Which of 10 films with (100) faces has an electron affinity of 2.21 eV, within 0.08 eV? The electron affinity is calculated for one candidate at a time with PBE in Quantum ESPRESSO.

The band gap of each candidate, known from earlier calculations, is listed below.

```
candidate       crystal structure    film  band gap (eV)
LaAlO3(100)                I4/mcm   5.4 Å          3.561
ZrTiO4(100)                Pmn2_1   5.9 Å          4.002
GaIn2As2N(100)               Imm2   7.8 Å          0.719
AlGa2SbP2(100)              I-4m2   4.1 Å          0.938
Al5As2P3(100)                Imm2   7.9 Å          1.352
In5Sb3As2(100)              I-4m2   6.9 Å          0.279
Sr2HfSnO6(100)               I4/m   5.8 Å          2.847
CaH2(100)                    Pnma  14.8 Å          3.117
CsPbBr3(100)               I4/mcm  16.6 Å          2.262
AlGa4P5(100)                I-4m2   5.8 Å          0.514
```

The choice is guided by earlier results for films with (100) faces, in which the electron affinity is mostly smaller where the band gap is larger. The first calculation, of GaIn2As2N(100), yields 4.19 eV. To lower the result, CaH2(100), with a larger band gap of 3.117 eV, is calculated next: 2.24 eV. This meets the target of 2.21 eV within the tolerance, so the crystal is the one looked for.